The aim is to find the pressure at which NbS2 (P6_3/mmc) has a maximum zone-centre phonon frequency without LO shift of 407 cm⁻¹, to within 1 cm⁻¹. Each trial setting is calculated with PBE+D3(BJ) using GPAW 26.7.0. Runs are available at 0, 2, 4, 6 and 8 GPa and at no other settings.

At 0 GPa, the starting point, the calculation yields 399 cm⁻¹.

With the starting setting at the edge of what is available and its result below the target, the search can only proceed in one direction. It moves to 4 GPa, where the calculation returns 415 cm⁻¹.

From the last two results, a linear estimate places the target at roughly 2.0 GPa. The run at 2 GPa, the nearest available setting, yields 407 cm⁻¹.

The result is close enough to the target of 407 cm⁻¹, and no further runs are needed.

The following table gathers the runs described above, kept in the order in which they were done.

| pressure (GPa) | max. phonon at Γ, no LO shift (cm⁻¹) |
|---|---|
| 0 | 399 |
| 4 | 415 |
| 2 | 407 |